# The pressure needed for a target lattice parameter a in H5C9SClO (P-1)

This search looks for the pressure at which the lattice parameter a of H5C9SClO (P-1) hits 3.6449 Å to within 0.0100 Å, using r2SCAN+D4 as implemented in the unnamed plane-wave code. Runs are possible only at 0, 0.5, 1 and 2 GPa.

Our first setting is 0 GPa. It gives 3.8448 Å.
The value so far is too high. Since pressure usually shortens the lattice parameters, the next setting to try is 1 GPa, which gives 3.7209 Å.
Drawing a straight line through the last two points puts the target near 1.61 GPa. So we go to 2 GPa, which gives 3.6396 Å.
The result lies within the tolerance, and we stop the search at this point.